To determine the share of Ga replaced by Al at which Ga3In4As7 (C2) attains a lattice parameter c of 9.5207 Å, within 0.0020 Å, a series of PBE calculations was carried out in CP2K. Calculations are available only at 0, 33.3, 66.7 and 100 %, so the search is confined to these settings.

The value obtained at 0 %, the starting point, is 9.5477 Å. With the first run placed at one end of the range of settings and its result too high, the remaining candidates all lay on one side, and the following run, at 66.7 %, gave 9.5202 Å.

This is close enough to the target of 9.5207 Å, and the search ended after two runs. An interpolation between the calculated points places an exact value of 9.5207 Å near 65.5 %.